Finding the biaxial strain in the (001) plane that gives ZrCu (Cm) a wanted density

The question here concerns ZrCu (Cm): what biaxial strain in the (001) plane brings its density to 7.183 g/cm³, give or take 0.006 g/cm³? Calculations with MACE-MPA-0, carried out in MACE, provide the answer. Runs can be made at -0.75, 0, +0.75 and +1.5 %, but not at values in between or beyond these.

We begin at 0 %, where the calculation yields 7.224 g/cm³. The result up to this point is too high. It is known that stretching a crystal usually lowers its density, so the setting has to be shifted accordingly, and with +1.5 % the calculation gives 7.151 g/cm³. The linear estimate based on the two most recent runs is about +0.84 %. Since +0.75 % is the nearest setting available, we calculate there and find 7.184 g/cm³. With this result inside the tolerance, the search stops, having taken three runs in total.

The runs described above are gathered in the table that follows, arranged in the order in which they were performed.

<table>
<tr><th>strain (%)</th><th>density (g/cm³)</th></tr>
<tr><td>0</td><td>7.224</td></tr>
<tr><td>1.5</td><td>7.151</td></tr>
<tr><td>0.75</td><td>7.184</td></tr>
</table>